### Tuning the transverse strain of ZrHfO4 (P-4m2) by strain along [110] under uniaxial stress

The study seeks the strain along [110] under uniaxial stress at which ZrHfO4 (P-4m2) has a transverse strain of 0.160 %, within 0.030 %. We run PBE in SIESTA 5.4.2 to find it. Runs are available at -1.6, -0.8, +0.8 and +1.6 % and at no other setting.

The search begins at -1.6 %, which gives 0.358 %.

With the value too high, the study turns to the side that the physics favours, because a crystal that is stretched in one direction usually shrinks across it. It runs -0.8 % and obtains 0.180 %.

The value is close enough to the target, so the search concludes after two runs.